Calculations with PBEsol in Elk were used to find the strain along [0001] under uniaxial stress at which Ag (hcp) has a Fermi velocity of 12.419 ×10⁵ m/s, within 0.009 ×10⁵ m/s. The calculations were done on structures that had previously been relaxed with PBE. The settings at which runs are possible are limited to -1, -0.5, 0, +0.5 and +1 %.

First, a run at 0 % was made, giving 12.481 ×10⁵ m/s. Too high a value was obtained, and one run does not show which way to go. A second run at -0.5 % gave 12.443 ×10⁵ m/s. From a straight line through the last two runs, the target is expected at about -0.82 %. The closest available setting is -1 %, and it gave 12.415 ×10⁵ m/s. The tolerance is met by this value, so the search was concluded.